# Effect of biaxial strain in the (001) plane on the density of Ge3SnO8 (C2/m)

The question is which biaxial strain in the (001) plane brings the density of Ge3SnO8 (C2/m) to 6.108 g/cm³, within 0.005 g/cm³. It is answered with PBE in VASP. The data set covers -1, -0.5, 0, +0.5 and +1 % and no other settings.

First run: at 0 %, 6.162 g/cm³. The current value is too high. The next setting is +1 %, because stretching a crystal usually lowers its density. The result is 6.108 g/cm³. The target is met within the tolerance. The search ends after two runs.